### Finding the shear strain between [110] and [001] at which SiC (zinc blende) attains a chosen minimum direct gap

This section concerns the shear strain between [110] and [001] needed for the minimum direct gap of SiC (zinc blende) to reach 5.750 eV, within a tolerance of 0.008 eV. I ran HSE06 calculations in PySCF at successive settings. Before these calculations, I had relaxed all structures with r2SCAN. Calculations can be carried out only at the following settings: 0, +0.75, +1.5 and +2.25 %.

I began at 0 % and obtained 5.849 eV.

Starting from an extreme setting gave a value that was too high. With every remaining setting on one side, +0.75 % was tried next, and the result was 5.798 eV.

The last two runs, joined by a straight line, point to about +1.46 %. At +1.5 %, the closest available setting, I obtained 5.745 eV.

The result agrees with the target within the tolerance, and the search was complete after three runs.